The aim was to find the biaxial strain in the (001) plane at which the strain normal to the plane of InCuAu (Cmcm) reached 2.323 %, within 0.200 %. Calculations with PET-MAD-S 1.6 in UPET 0.3.1 were used. Runs were possible only at -2, -1, +1 and +2 %.

The search started at +1 %, which gave −1.070 %. It is known that a crystal that is stretched in a plane usually gets thinner across it. Because the current value was too low, −1 % was chosen next. It gave 1.117 %. The last two results, joined by a straight line, pointed to about −2.1 %. The nearest setting was −2 %, which gave 2.283 %. This was close enough to 2.323 % to end the search. In total it took three runs.